For LuYN2 (P-3m1), we seek the pressure that brings the lattice parameter c to 16.485 Å, allowing a deviation of 0.020 Å. The values come from VASP calculations with r2SCAN. Calculations are available at 0, 4, 8, 12 and 16 GPa and at no other settings.

The first run, at 0 GPa, gives 16.714 Å. So far the result is too high. It is known that pressure usually shortens the lattice parameters, and this points the search toward 4 GPa. The value there is 16.594 Å. A straight line through the last two runs reaches the target at about 7.6 GPa. The nearest available setting is 8 GPa, which gives 16.485 Å. This lies within the tolerance of the target, and the search ends after three runs.